## Finding the biaxial strain in the (001) plane that gives MgAuSb (half-Heusler) a chosen minimum optical phonon frequency

Our target is a minimum optical phonon frequency of 129.3 cm⁻¹ for MgAuSb (half-Heusler), with a tolerance of 0.3 cm⁻¹. The setting we vary is the biaxial strain in the (001) plane, and each run uses PBEsol in SIESTA 5.4.2. The available settings are -2, -1, 0, +1 and +2 %. Calculations at any other setting cannot be requested.

The search begins with a run at +1 %, which gives 124.8 cm⁻¹. The result lies below the target. A second run at 0 % is needed to find the direction, and it gives 128.7 cm⁻¹. We moved in the right direction but are not there yet. Going further, to -1 %, gives 129.5 cm⁻¹. With that, the target is reached within the tolerance and the workflow stops.